For ZrB2 (P6/mmm), the strain along [11-20] under uniaxial stress that gives a minimum optical phonon frequency of 445.54 cm⁻¹, within 1.00 cm⁻¹, is sought here with r2SCAN in VASP. Calculations can be carried out only at the following settings: 0, +1.2, +2.4 and +3.6 %.

At 0 %, the first run gives 453.92 cm⁻¹. With the first run at the end of the available range and its result too high, all remaining candidates lie on one side. +1.2 % is tried next and gives 446.02 cm⁻¹. This is within the tolerance of the target, and the search ends.